The question addressed here is which of 13 crystals that contain aluminium reaches a minimum direct gap of 6.10 eV, allowing a deviation of 0.20 eV. Candidates were calculated singly with AM05 in Quantum ESPRESSO 7.5.

Earlier calculations provide the mean nearest-neighbour distance for every candidate, as given in the following table.

\begin{tabular}{lrr}
\hline
candidate & structure & mean nearest-neighbour distance (Å) \\
\hline
AlN & wurtzite & 1.89 \\
LaYAl2O6 & P4/mmm & 2.01 \\
LaAlO3 & P3m1 & 2.04 \\
La2YAlO6 & P3m1 & 2.21 \\
Y2ScAlO6 & P-6m2 & 2.01 \\
LaAl2BiO6 & P4/mmm & 2.04 \\
LiAlO2 & R-3m & 1.97 \\
AlGaIn2AsP3 & Amm2 & 2.44 \\
BaZrAl2O6 & P4/mmm & 2.00 \\
AlGaIn2S6 & P-6m2 & 2.43 \\
Al2O3 & R-3c & 1.86 \\
Al2InP3 & P3m1 & 2.40 \\
GaAlAs2 & P3m1 & 2.46 \\
\hline
\end{tabular}

Within crystals that contain aluminium, the mean nearest-neighbour distance and the minimum direct gap have mostly moved in opposite directions in earlier results, those with a larger mean nearest-neighbour distance having a smaller minimum direct gap. The next candidate is chosen accordingly. A first calculation on LaAlO3 yields 2.56 eV. To raise the result, a candidate with a smaller mean nearest-neighbour distance is needed. Al2O3, at 1.86 Å, gives 6.06 eV. This is the crystal that was looked for, and the search concludes after two runs.